Using GPAW 26.7.0 with PBEsol, the workflow calculates the density of 12 crystals that contain tin one by one until it finds a value of 10.51 g/cm³, within 0.30 g/cm³. Each candidate's mean atomic mass is already known and serves as a guide. The values are listed below.

```
candidate            mean atomic mass (u)
Ge2SnTeSe2 (Immm)                      92
Ge7Sn (Cm)                             78
BaSrTiSnO6 (P4/mmm)                    49
InCuSn2 (Pmma)                        104
Nb2SnPb3O9 (P-3m1)                     71
WSnTe2Se2 (P-1)                       119
Rb2SrSnIBr5 (Pmmm)                     90
CuAu2Sn3 (P-3m1)                      136
GeSn (Pmna)                            96
Ba3ZrSn2O9 (P-3m1)                     59
CuAu2Sn (P-6m2)                       144
Si3GeSn2 (Cm)                          66
```

In earlier results for crystals that contain tin, crystals whose mean atomic mass is higher mostly have a density that is higher, which serves as a guide for the selection.

1. Starting the search, Ba3ZrSn2O9 is calculated first and gives 6.90 g/cm³.
2. The result falls short of the target, so the search moves to InCuSn2, whose mean atomic mass of 104 u is higher. It gives 7.41 g/cm³.
3. With the last result too low, CuAu2Sn is chosen next for its higher mean atomic mass of 144 u. Its calculation gives 12.31 g/cm³.
4. Following a straight line through the previous two results, the target should lie at a mean atomic mass near 129 u. Of the crystals not yet calculated, CuAu2Sn3 (136 u) is closest, giving 10.67 g/cm³.

With this value the crystal meets the requirement, and no further candidates need to be calculated.